## Tuning GeBi2Te4 (single layer) to a set electron affinity through the strain along the line at right angles to a shortest lattice vector under uniaxial stress

For GeBi2Te4 (single layer), the strain along the line at right angles to a shortest lattice vector under uniaxial stress is changed until the electron affinity comes to 4.055 eV, within 0.009 eV. Method: PW91. Program: GPAW. The crystal structures come from an earlier relaxation with PBE. Runs are available only at -1.6, -0.8, 0, +0.8 and +1.6 %.

At +1.6 %, the first run gives 4.122 eV. The first run used the setting at the end of the range, and its value was too high. Only settings on one side remain. The next run uses 0 % and gives 4.006 eV.

A straight line through the two latest runs meets the target at about +0.68 %. At +0.8 %, the nearest setting, the run gives 4.059 eV. That is close enough to 4.055 eV. Search done after three runs.

All runs are listed below in the order in which they were made.

```
strain (%)  electron affinity (eV)
1.6                          4.122
0                            4.006
0.8                          4.059
```